Volume per atom of AlInTe3 (P6_3/mmc) as a function of pressure

AlInTe3 (P6_3/mmc): the pressure that gives a volume per atom of 31.6 Å³ within 0.3 Å³ is sought. Each run uses PBE in VASP. We can compute at 0, 2, 4 and 6 GPa, and at no setting in between.

Starting at 2 GPa: 31.1 Å³.

Current result: too low. Because pressure lowers the volume per atom, 0 GPa is the setting to try next. The run gives 32.5 Å³.

The target of 31.6 Å³ is bracketed by the neighbouring settings 0 GPa and 2 GPa, yet both results miss the tolerance. The nearer one is 2 GPa, giving 31.1 Å³. A straight line between them reaches 31.6 Å³ at about 1.3 GPa. No available setting meets the target.